Target: a volume per atom of 34.077 Å³ for SrTe (rock salt), within 0.500 Å³. Setting: share of Te replaced by S. Method: PBEsol in the unnamed code. Calculations are available only at 0, 25, 50, 75 and 100 %.

At 75 %, the result is 29.198 Å³. This falls short of the target. A single run gives no direction. At 50 %, the result is 31.638 Å³. A straight line through the last two points meets the target near 25 %. We take 25 %, the nearest setting, which gives 33.918 Å³. The tolerance is met, and the search ends here.